The target is a density of 9.44 g/cm³ for Hf3NbO8 (Amm2), within 0.01 g/cm³. The setting to vary is strain along [010] under uniaxial stress. Each run uses PET-OMat-S in UPET 0.3.1. The settings at which a calculation may be performed are restricted to -3, -2, -1 and 0 %.

The first run is at −3 %. It gives 9.47 g/cm³. So far the result was too high. It is known that stretching a crystal usually lowers its density. That pointed to −2 % as the next setting. The run gave 9.44 g/cm³. This result is within the tolerance. In total the search used two runs.